The candidates are 12 crystals that contain indium. The goal is a maximum zone-centre phonon frequency without LO shift of 241.9 cm⁻¹, within 20.0 cm⁻¹. We calculate the maximum zone-centre phonon frequency without LO shift of one candidate after another, with r2SCAN in the unnamed plane-wave code.

Earlier calculations provide the mean nearest-neighbour distance. The table shows it for each candidate.

| candidate | structure | mean nearest-neighbour distance (Å) |
|---|---|---|
| AlGaIn2Sb4 | P3m1 | 2.726 |
| Al3GaInAs5 | R3m | 2.470 |
| InPd | WC type | 2.771 |
| GaInB2N4 | P3m1 | 1.678 |
| AlGa4InN6 | Cm | 1.935 |
| AlIn2Cu3O6 | C2/m | 1.902 |
| In2O3 | Pbcn | 2.142 |
| InPd2Sn | P4/mmm | 2.840 |
| GaIn3As4 | R3m | 2.570 |
| YInN2 | P4/mmm | 2.395 |
| InCuPd2 | I4/mmm | 2.737 |
| YSc2In2N5 | Immm | 2.281 |

The rule for crystals that contain indium is simple. A larger mean nearest-neighbour distance mostly comes with a lower maximum zone-centre phonon frequency without LO shift. So mean nearest-neighbour distance guides the search.

Start with InCuPd2. The result is 199.9 cm⁻¹. Below the target. The next candidate, GaIn3As4, has a smaller mean nearest-neighbour distance of 2.570 Å. It gives 252.8 cm⁻¹. The result meets 241.9 cm⁻¹. This is the crystal we sought, found after two runs.